**Finding the share of Sr replaced by Ca that gives SrSe (rock salt) a chosen volume per atom**

The volume per atom of SrSe (rock salt) is to reach 25.377 Å³ within 0.200 Å³. The share of Sr replaced by Ca needed is found by calculations with PET-OMAD-S in UPET. The available settings are limited to 0, 25, 75 and 100 %.

At 25 %: 28.723 Å³. The result is too high, but a single run does not give the direction. At 100 %: 25.255 Å³.

That matches 25.377 Å³ within tolerance, and the search stops here, after two runs. The setting for exactly 25.377 Å³, interpolated between runs, is about 97.4 %.